## Screening crystals that contain aluminium by band gap

Which of 10 crystals that contain aluminium has a band gap of 2.1 eV, within 0.1 eV? We calculate the band gap with HSE03 in VASP 6.6.1, one candidate at a time. PBEsol supplies the relaxed structures on which these calculations rest. Below we list the mean atomic mass of the candidates, known beforehand.

```
candidate       structure  mean atomic mass (u)
AlIn3P4        I2_12_12_1                 61.92
Al2InN3              Immm                 35.13
GaAl3N4             P-43m                 25.84
AlP           zinc blende                 28.98
ScAl3O6                R3                 22.19
Al3GaIn2P6           P31m                 47.18
AlGaIn2SbAs3         Amm2                 84.11
Y2ScAlN4             P2/m                 38.22
AlGa2In3As6         P-4m2                 80.03
YAl3N4               Cmmm                 28.23
```

For crystals that contain aluminium, earlier results link a higher mean atomic mass to a smaller band gap in most cases. We let this steer the search.

We begin the search with YAl3N4 and obtain 2.7 eV. Too high. A higher mean atomic mass should help, so we try Y2ScAlN4 (38.22 u) and get 1.0 eV. Linear estimate: a mean atomic mass of about 31.76 u. Among the remaining crystals, AlP (28.98 u) comes nearest, and its result is 2.1 eV. With this crystal the search is complete after three runs, since it is the one we are looking for.